### MgSiAs2 (I-42d): reaching a target minimum direct gap by varying the thickness of a film with (110) faces

The question here is at which thickness of a film with (110) faces the minimum direct gap of MgSiAs2 (I-42d) comes to 0.928 eV, to within 0.010 eV. Calculations with WC in SIESTA 5.4.2 are used to find it. All structures had first been relaxed with PBEsol, and the calculations were then done on those structures. Only the following settings can be computed: 6.3, 8.4, 10.5 and 12.6 Å.

At 8.4 Å, the first calculation yields 0.899 eV. We are too low so far, but one point alone does not show the direction. A run at 12.6 Å gives 0.990 eV.

Since the target falls between the values at 8.4 Å and 12.6 Å, the next run is at 10.5 Å, between these two settings. We obtain 0.932 eV. This value is close enough to the target, so the search is finished.